The task is to find, among 15 crystals of four elements, a crystal whose density is 7.1 g/cm³ to within 0.2 g/cm³. Each candidate is calculated separately using UPET 0.3.1 with PET-OMat-S+D3(BJ). The following table lists the known mean atomic mass for each candidate.

| candidate | mean atomic mass (u) |
|---|---|
| AlGaSbAs (Pmm2) | 73 |
| CsKH2F4 (I422) | 31 |
| Y2Sc2AlN5 (R3m) | 36 |
| In4Bi2Te8Se (Cm) | 132 |
| HfSi2Ge3N8 (Pm) | 40 |
| AlB5SbN5 (Cm) | 23 |
| SrHf2PbO6 (Amm2) | 75 |
| Mg4Zn4Te7Se (Pm) | 83 |
| AlAuTeSe (Pmm2) | 108 |
| CsRbPb2Br6 (Pmn2_1) | 111 |
| ZrSn4Se2S8 (P3m1) | 65 |
| Ba2MnWO6 (Fm-3m) | 61 |
| BeCd2Te2Se (P3m1) | 95 |
| Al4FeHgSe8 (F-43m) | 71 |
| ZnHgTeS (Pmm2) | 106 |

Earlier results for crystals of four elements indicate that the density tends to be higher when the mean atomic mass is higher, so I chose candidates with this in mind.

First I calculated BeCd2Te2Se, and the density is 5.6 g/cm³. The value is too low. So the next pick is In4Bi2Te8Se, whose mean atomic mass is higher, at 132 u. It gives 7.1 g/cm³. This crystal meets the target of 7.1 g/cm³, and I stopped the search here.